**On the biaxial strain in the (100) plane required for a given volume per atom in Mg2ZnCl6 (C2/m)**

At which biaxial strain in the (100) plane does the volume per atom of Mg2ZnCl6 (C2/m) reach 22.0 Å³, within 0.1 Å³? This was determined by PBE+D3(BJ) calculations in VASP. The available settings are limited to -1, 0, +1 and +2 %.

The value obtained at -1 %, the starting point, is 21.5 Å³. So far the value is too low. It is known that stretching a crystal usually gives it more volume. The search therefore continues with +1 %, and the result is 22.1 Å³. This value meets the target within the tolerance, and the search is therefore complete. Between the runs, interpolation gives about +0.67 % as the setting for precisely 22.0 Å³.